A wanted density for ScAlN2 (R-3m) by adjusting the biaxial strain in the (11-20) plane

The question is which biaxial strain in the (11-20) plane gives ScAlN2 (R-3m) a density of 4.216 g/cm³, with a tolerance of 0.009 g/cm³. PET-OMat-S calculations in UPET 0.3.1 settle it. Runs are restricted to -1, 0, +1 and +2 %, and the search is confined to these settings.

First, +1 %: the run gives 4.091 g/cm³. It is known that stretching a crystal usually lowers its density. Because the current value is too low, the next run used 0 % and obtained 4.154 g/cm³. A straight line through the last two runs reaches the target at about −1.0 %. The nearest available setting, −1 %, gives 4.217 g/cm³. This is within the tolerance. The search is complete after three runs.